Which biaxial strain in the (001) plane gives FeNi (P4/mmm) a density of 9.29 g/cm³, within 0.01 g/cm³? Runs with EAM in LAMMPS are used to find it. Runs are available only at -4.5, -3, -1.5 and 0 %.

Starting at −4.5 %, the calculation gives 9.50 g/cm³. So far the result is too high. Because stretching a crystal usually lowers its density, the search moved to −3 %. That run gave 9.39 g/cm³.

A linear estimate from the last two runs puts the target near −1.6 %. The closest setting is −1.5 %, which gives 9.29 g/cm³. No further runs are needed. The tolerance is met.